For TaNb2VO10 (Pm), runs with PBE in CP2K 2026.2 search for the strain along [010] under uniaxial stress that brings the transverse strain to -0.68 %, within 0.08 %. At settings other than -2.4, -1.2, +1.2 and +2.4 %, no runs can be done.

At -1.2 %, the first run gives 0.39 %. Next is +1.2 %, chosen because a crystal that is stretched in one direction usually shrinks across it and the value so far is too high. It gives -0.36 %. Following a straight line through the last two runs leads to about +2.2 %. At +2.4 %, nearest to that, the result is -0.71 %. This falls within the tolerance, so the search for -0.68 % ends with three runs.